We search 9 crystals that contain lead for a volume per atom of 24.55 Å³, allowing a deviation of 0.40 Å³. The calculations, one candidate at a time, use PBEsol+D3(BJ) in VASP.

The following table shows the known mean atomic mass of all candidates.

| candidate | structure | mean atomic mass (u) |
|---|---|---|
| LiPb | R-3m | 107.1 |
| PbS | R3m | 119.6 |
| PbTe | CsCl type | 167.4 |
| PbSb | rock salt | 164.5 |
| PbO2 | fluorite | 79.7 |
| PbS | Cmcm | 119.6 |
| PbS | CsCl type | 119.6 |
| CsPbBr3 | cubic perovskite | 116.0 |
| PbS | WC type | 119.6 |

Among crystals that contain lead, earlier results show that the volume per atom is mostly larger when the mean atomic mass is higher, which gives us a sensible order in which to test the candidates.

The calculation for PbSb, our first candidate, yields 29.25 Å³. The result lies above the target. Following the rule of thumb, we pick a crystal whose mean atomic mass is lower, namely PbS (R3m) (119.6 u), and obtain 24.80 Å³. This matches the target of 24.55 Å³, so the search stops after two runs.